### Determination of the thickness of a film with (001) faces that yields a prescribed mean nearest-neighbour distance in MgTa2O6 (P4_2/mnm)

The aim is a mean nearest-neighbour distance of 1.8785 Å for MgTa2O6 (P4_2/mnm), with a tolerance of 0.0040 Å. The required thickness of a film with (001) faces is located by a series of PBE calculations in VASP 6.6.1. The settings considered here are restricted to 4.6, 9.3, 13.9 and 18.5 Å.

At 18.5 Å, a value of 1.9510 Å is obtained. The first calculation used the setting at one end of the range and gave a value above the target. The search was accordingly restricted to the remaining side, where 13.9 Å yielded 1.9374 Å. The change was in the correct direction but insufficient. A run further on, at 9.3 Å, yields 1.8957 Å. The last step went in the right direction but not far enough, so 4.6 Å is tried next. It gives 1.8810 Å. The target is thus reached within the tolerance, and the search was completed after four runs.